### How to pick, from crystals that contain magnesium, a crystal with a chosen minimum direct gap

Here we search 10 crystals that contain magnesium for one with a minimum direct gap of 4.21 eV, with a tolerance of 0.10 eV. Each step is a TPSS calculation in VASP for a single candidate. The geometry of each crystal comes from an earlier relaxation with PBEsol, a separate method.

For every candidate, the mean atomic mass is already known. The table lists it.

<table>
<tr><th>candidate</th><th>structure</th><th>mean atomic mass (u)</th></tr>
<tr><td>Mg2ZrTiO6</td><td>Pmm2</td><td>28.37</td></tr>
<tr><td>Mg2Zn2SiGeO8</td><td>Cm</td><td>29.15</td></tr>
<tr><td>MgZnSi2N4</td><td>Pc</td><td>25.24</td></tr>
<tr><td>MgSn2PbO6</td><td>P4/mmm</td><td>56.49</td></tr>
<tr><td>Mg2SnH2O5</td><td>Imm2</td><td>24.93</td></tr>
<tr><td>Mg2GeH2O5</td><td>Imm2</td><td>20.33</td></tr>
<tr><td>Mg2SiH2O5</td><td>Imm2</td><td>15.87</td></tr>
<tr><td>MgZnRh4O8</td><td>F-43m</td><td>44.95</td></tr>
<tr><td>MgTe</td><td>wurtzite</td><td>75.95</td></tr>
<tr><td>MgZn2CdO4</td><td>P3m1</td><td>41.43</td></tr>
</table>

For crystals that contain magnesium, earlier results suggest that a higher mean atomic mass usually goes with a smaller minimum direct gap. This helps us decide which candidate to try. First up is Mg2SnH2O5, for which we obtain 2.62 eV. To bring the value up toward the target, we try Mg2SiH2O5, with a lower mean atomic mass of 15.87 u. The result is 5.02 eV. From a linear estimate through the last two points, the target lay near a mean atomic mass of 18.93 u. The nearest candidate left was Mg2GeH2O5, with 20.33 u. Its result was 4.22 eV. This is within the tolerance of the target, so this crystal is the one we were looking for.